Adjusting the biaxial strain in the (001) plane to reach a target volume per atom in SrPd2As2 (I4/mmm)

Our goal is a volume per atom of 20.4 Å³ for SrPd2As2 (I4/mmm), within 0.1 Å³, and the setting we can change is the biaxial strain in the (001) plane. We find it by running PET-OMat-S calculations in UPET. Before we look for an answer, keep in mind that calculations can only be run at a fixed set of settings, namely 0, +1, +2 and +3 %.

Our first calculation is at +3 %, and the result is 20.9 Å³. Let us use what we know from physics. The current value is too high, and stretching a crystal usually gives it more volume. That points us toward +1 %, and the calculation gives 20.6 Å³. A linear estimate from the last two runs puts the target at about -0.3 %. The nearest setting we can use is 0 %, which gives 20.4 Å³. This is close enough to the target of 20.4 Å³, so the search ends after three runs.